## Selecting among crystals that contain tellurium by their longitudinal speed of sound

Among 11 crystals that contain tellurium, we look for one with a longitudinal speed of sound of 3.44 km/s, within 0.05 km/s, calculating the longitudinal speed of sound with PET-MAD-S 1.6 in UPET 0.3.1 for one candidate at a time.

The mean nearest-neighbour distance of each candidate is known from earlier calculations and is listed below.

```
candidate	structure	mean nearest-neighbour distance (Å)
Zn3HgTe2Se2	P3m1	2.556
Mg5Te3Se2	R3m	2.675
Sb2Te2S	P2_1/m	2.774
Zn3Cd3Te5Se	P3m1	2.676
AgInTe2	P-4m2	2.797
Cd3HgTe2S2	P3m1	2.628
SnBiSbTe4	C2/m	3.042
Mg2Zn2TeSeS2	Pm	2.448
Rb2YTe2F	Cmmm	2.867
Ge4TeSe3	R3m	2.634
Cd10Te8SeS	Pm	2.759
```

Earlier work on crystals that contain tellurium shows that their mean nearest-neighbour distance and longitudinal speed of sound mostly move in opposite directions: a larger mean nearest-neighbour distance tends to mean a lower longitudinal speed of sound. This informs our choice.

The first candidate is AgInTe2, with a longitudinal speed of sound of 3.14 km/s. To bring the result up, we pick a crystal with a smaller mean nearest-neighbour distance, namely Zn3Cd3Te5Se (2.676 Å), and obtain 3.43 km/s. This is within the tolerance of the target value, so this crystal is the one we were looking for, found after two runs.